Which biaxial strain in the (001) plane brings the volume per atom of CsAu (CsCl type) to 35.84 Å³? We accept anything within 0.03 Å³. To find out, we run PBEsol in Quantum ESPRESSO. There are runs at -1, -0.5, 0, +0.5 and +1 %. Those are the only settings we can use.

We start at 0 %. The result is 35.68 Å³. Right now we are too low. From physics, stretching a crystal usually gives it more volume. So the next run should use +0.5 %. That run gives 35.84 Å³. This meets the target 35.84 Å³ within the tolerance. No more runs are needed.